**Searching among crystals that contain sulfur for a given formation energy**

This section searches 12 crystals that contain sulfur for a formation energy of −0.90 eV/atom, with a tolerance of 0.03 eV/atom. The formation energy is calculated for each candidate in turn, with vdW-DF3-opt2 in Quantum ESPRESSO. For each candidate, the mean atomic mass is already known:

```
candidate   structure  mean atomic mass (u)
Zn2BeS3          Imm2                    39
Zn2HgS3          Imm2                    71
NaGaS2          I-42d                    39
MgZnGaAgS4        I-4                    49
Pt2TeSe2S        P3m1                   118
Zn2CdS3          Imm2                    57
KGaS2           I-42d                    43
BeAg2PbS4       I-42m                    70
CdAu2SnS4       I-42m                    94
CdCu2SnS4       I-42m                    61
Mg2GaAgS4       I-42m                    44
AlWS4            C2/m                    57
```

The choice is guided by a trend seen in earlier results for crystals that contain sulfur: those with a higher mean atomic mass mostly show a higher formation energy. The calculation for NaGaS2, the first candidate, gives −1.05 eV/atom. To bring the value up, a crystal with a higher mean atomic mass is chosen: MgZnGaAgS4, at 49 u. It gives −0.91 eV/atom. With this result the target is met, and the search among the crystals is complete.